The task is to find which of 13 crystals that contain molybdenum has a minimum direct gap of 1.00 eV, within 0.10 eV. The minimum direct gap is calculated for one candidate at a time with PBE in Quantum ESPRESSO. The crystal structures were relaxed beforehand with a different method, PBEsol.

Each candidate's mean atomic mass is available in advance and appears in the table below.

```
candidate  structure  mean atomic mass (u)
WMoO6           Pmm2                 46.97
CrW2MoO12       Imm2                 44.23
CsAlMo2O8      P-3m1                 39.98
W2MoO9          Cmmm                 50.64
KAlMo2O8       P-3m1                 32.16
WMoO6           P2_1                 46.97
CaTiMoO6        P312                 31.10
W2MoO9         P-3m1                 50.64
CaMoSnO6        P312                 38.97
CsLaMoO5      P4/nmm                 55.97
CsMo2BO8       P-3m1                 38.63
W3MoO12         Amm2                 52.47
CaHfMoO6        P312                 45.61
```

In crystals that contain molybdenum, the minimum direct gap is mostly smaller when the mean atomic mass is higher, as earlier results show. The search uses this trend to pick candidates.

First calculated is W3MoO12. Its minimum direct gap comes out as 0.43 eV. With the value too low, W2MoO9 (Cmmm) follows, with a lower mean atomic mass of 50.64 u. It yields 1.07 eV. This crystal meets the target of 1.00 eV, found after two runs.